To find the pressure at which YCu (CsCl type) has a change in volume per atom of -2.50 %, within 0.20 %, a series of PBEsol calculations was run in GPAW 26.7.0. Only the settings 1, 2, 3 and 4 GPa were available for the runs.

The search begins at 4 GPa, with a result of -4.55 %. The opening run sat at one end of the available settings, and the value it produced was too low. The remaining candidates all lie on one side, so 3 GPa comes next. Its result is -3.51 %.

A straight line through the last two runs reaches the target at about 2.0 GPa. The nearest available setting is 2 GPa, which gives -2.40 %. The value is close enough to the target, and the search ends after three runs.